The volume per atom of crystals of space group C2/m that contain oxygen and a search for a target value

We look for a volume per atom of 11.2 Å³, within 0.2 Å³, among 12 crystals of space group C2/m that contain oxygen. The volume per atom is calculated with SevenNet-l3i5 in SevenNet 0.13.0, one candidate at a time.

The table below gives the known mean atomic mass of each candidate.

| candidate | mean atomic mass (u) |
|---|---|
| MgSb2O6 | 40 |
| NaLi3C2O6 | 14 |
| In2O3 | 56 |
| Mg2GeSnO6 | 34 |
| Ba2LaNbO6 | 60 |
| Mg2Sn3O5 | 48 |
| Mg2TiGeO6 | 27 |
| NaLiAl2O4 | 18 |
| Cu2P2O7 | 27 |
| GeO2 | 35 |
| Ti3NbO8 | 30 |
| HfSi3O8 | 33 |

Earlier results give us a rule of thumb for crystals of space group C2/m that contain oxygen. When the mean atomic mass is higher, the volume per atom is mostly larger too. This guides which candidate we try.

1. The first candidate is NaLiAl2O4. Its volume per atom comes out as 9.1 Å³.
2. That is too low. So next we pick a crystal with a higher mean atomic mass: Ti3NbO8, at 30 u. It gives 11.1 Å³.

That is close enough to 11.2 Å³. This crystal is the one we wanted.